The biaxial strain in the (111) plane at which the in-plane stress of NiSi2 (fluorite) reaches −1.958 GPa, within 0.200 GPa, is sought by calculations with SevenNet-l3i5 in SevenNet 0.13.0. Calculations can be carried out at -2, -1, +1 and +2 % and at no other settings.

At +1 %, a value of 1.231 GPa is obtained in the first run.

The value obtained so far is too high. Since more stretching needs more tensile stress, −2 % was run next, and −1.919 GPa was obtained.

The result is close enough to −1.958 GPa, so the search is ended. In total, two runs were made.